# Finding the biaxial strain in the (001) plane at which Ta3VW2N6 (Pmm2) reaches a target density

We look for the biaxial strain in the (001) plane at which Ta3VW2N6 (Pmm2) has a density of 14.6 g/cm³. A difference of 0.1 g/cm³ is allowed. The runs use PET-OMAD-S in UPET. Only a fixed set of settings can be used. These are -1.5, 0, +1.5 and +3 %.

Our first calculation is at 0 %. It yields 14.3 g/cm³.

From physics we know that stretching a crystal usually lowers its density. The current value is too low, so we move to −1.5 %. The result is 14.6 g/cm³. It is within the tolerance. So two runs were enough to reach the target.